The task is to find the pressure at which the mean nearest-neighbour distance of Ga2In2SbAs2P (C2) reaches 2.435 Å, within 0.004 Å. PBE calculations in VASP provide the answer. The setup permits calculations at 0, 2, 4 and 6 GPa and at no other settings.

A first calculation at 0 GPa returns 2.512 Å. The current result is too high, and pressure usually brings the atoms closer together. The search therefore tries 2 GPa next and obtains 2.481 Å.

The step helps but does not reach the target. The next run, at 4 GPa, gives 2.456 Å. The straight line through the two latest runs hits the target at about 5.7 GPa. We take 6 GPa, the nearest setting, and obtain 2.434 Å. This lies within the tolerance around the target of 2.435 Å, so the search stops after four runs.